The aim here is to find the biaxial strain in the (0001) plane that gives SiC (R3m) an in-plane stress of -4.93 GPa within 0.90 GPa. All calculations were done with Tersoff in LAMMPS. Only -1.5, -0.75, +0.75 and +1.5 % can be used as settings.

A first run at +0.75 % results in 4.31 GPa. I found the value to be too high. As more stretching needs more tensile stress, the next setting to try was -0.75 %, and it gave -4.59 GPa. The value is within the tolerance, so the search was complete after two runs.